We are looking among 11 films that contain aluminium for one with a minimum direct gap of 1.7 eV, give or take 0.1 eV. Each candidate is calculated separately with PBEsol in VASP.

We already have the mean nearest-neighbour distance for all candidates from earlier calculations. Here they are.

| candidate | crystal structure | film | mean nearest-neighbour distance (Å) |
|---|---|---|---|
| AlInAs2(11-20) | P3m1 | 6.2 Å | 2.492 |
| AlP(10-10) | wurtzite | 6.7 Å | 2.305 |
| Al2InP3(11-20) | P3m1 | 7.9 Å | 2.368 |
| AlN(001) | rock salt | 6.1 Å | 2.008 |
| GaAlN2(100) | Pmn2_1 | 6.3 Å | 1.840 |
| AlIn2SbAs2(010) | Imm2 | 8.7 Å | 2.594 |
| Al4InAs2P3(100) | Imm2 | 8.0 Å | 2.383 |
| AlGaInP3(11-20) | P3m1 | 5.9 Å | 2.369 |
| SrAl2Si2(11-20) | – | 8 Å, Sr at the surface | 2.599 |
| AlGa4As4P(100) | Imm2 | 4.0 Å | 2.361 |
| Al2GaInN4(11-20) | P3m1 | 4.8 Å | 1.879 |

The choice follows a trend seen for films that contain aluminium. Earlier results show that a larger mean nearest-neighbour distance mostly comes with a smaller minimum direct gap.

For AlP(10-10), the first candidate, the minimum direct gap is 2.0 eV. Too high, which points to a larger mean nearest-neighbour distance. AlGaInP3(11-20), at 2.369 Å, gives 0.6 eV. The linear estimate from the last two results is a mean nearest-neighbour distance of about 2.319 Å. Of those left, AlGa4As4P(100) is nearest at 2.361 Å: 1.6 eV. That matches the target 1.7 eV within the tolerance, so this is the crystal we wanted.